Tuning the in-plane stress of LaNi3 (R-3m) by biaxial strain in the (0001) plane

At which biaxial strain in the (0001) plane does the in-plane stress of LaNi3 (R-3m) reach 1.02 GPa, within 0.10 GPa? This is determined by calculations with CHGNet 0.3.0 in the chgnet package. The available settings are limited to -1, -0.5, +0.5 and +1 %.

Starting at -0.5 %, a value of -0.77 GPa is found. The value so far is too low. Since more stretching needs more tensile stress, the next setting was taken on the side this indicates: +1 %, which gave 1.33 GPa.

Since the target falls between the values at -0.5 % and +1 %, a run at +0.5 % follows. Result: 0.70 GPa. No available setting reaches 1.02 GPa within the tolerance. The target falls between the results at +0.5 % and +1 %, two neighbouring settings. Of these, +1 % is closer, with 1.33 GPa. A linear estimate between the two results places the target at about +0.75 %.